The question was which of 16 crystals that contain indium had a band gap of 0.21 eV, within 0.04 eV. I calculated the band gap for one candidate at a time with LDA in GPAW. All structures had been relaxed with PBE+D3(BJ) first, and the calculations here were done on those. I already had the mean atomic mass for all candidates:

```
candidate,mean atomic mass (u)
AlInO3 (R3m),38
In2S3 (R-3m),65
In4TeSe2S (Pm),97
GaInSe2 (Pm),86
In2Sb2Te5Se (Pm),119
NaInI4 (P3m1),108
In2PBr (R3m),85
InAuSe2 (R3m),117
InSb3Te6 (Pm),125
Ga3InSe4 (Cm),80
InSe (P6_3/mmc),97
Sc2InBiTe6 (Pm),118
Ga2In4Se3S3 (Cm),78
In2B2PN3 (P3m1),41
InSbSe3 (C2/m),95
Ga9In3TeSe2S9 (P31m),64
```

Earlier results for crystals that contain indium showed that those with a higher mean atomic mass mostly had a smaller band gap, so I used that to guide the choice. My first pick was InSb3Te6, with a result of 0.00 eV. The result fell short, so the next pick was NaInI4, which has a lower mean atomic mass (108 u). That gave 0.00 eV. Too low, so I moved to a lower mean atomic mass and tried InSbSe3, whose mean atomic mass is 95 u. The result was 0.00 eV. The result was below the target, so the next candidate needed a lower mean atomic mass. I chose Ga3InSe4 (80 u), which gave 0.36 eV. A linear estimate from the previous two results put the target at a mean atomic mass near 86 u. Next was GaInSe2, whose mean atomic mass of 86 u was the closest left, and it came out at 0.24 eV. That was within the tolerance of the target, so this crystal was the one I was looking for.